Among 13 films that contain aluminium, we looked for a crystal with an electron affinity of 3.360 eV, within 0.080 eV. Each candidate was calculated separately with PBEsol in Quantum ESPRESSO. Before the search began, we collected the band gap of each candidate from earlier calculations, as shown in the table.

```
candidate          crystal structure                    film  band gap (eV)
GaAl3N4(11-20)                  P3m1                   6.3 Å            2.5
Al2GaP2N(010)                      –  12 Å, N at the surface            0.7
SrAl2Si2(11-20)                P-3m1                   8.4 Å            0.4
AlGa2SbAs2(11-20)               P3m1                   4.1 Å            1.5
AlGaAsP(010)                  Pmc2_1                  20.4 Å            0.9
NbAlO4(001)                     C2/m                  12.3 Å            3.3
AlGa4AsP4(11-20)                 R3m                   5.8 Å            0.3
ScAlCu2O4(010)                  C2/m                   6.1 Å            2.0
InAlN2(110)                   P4/mmm                   4.4 Å            0.2
Al6SbAsP4(010)                    Cm                  17.9 Å            0.5
AlPO4(100)                       I-4                   5.1 Å            5.7
AlGa3As3P(11-20)                 R3m                   4.0 Å            1.7
Sc3Al2N5(100)                   C2/m                  13.2 Å            0.9
```

Previous results for films that contain aluminium pointed to a smaller electron affinity in those with a larger band gap, and this served as the guide for the search.

We started with AlGa2SbAs2(11-20), which gave 3.747 eV. With the result too high, we chose GaAl3N4(11-20), whose band gap of 2.5 eV was larger. Its calculation gave 3.385 eV. This crystal met the requirement, and no further candidates were checked.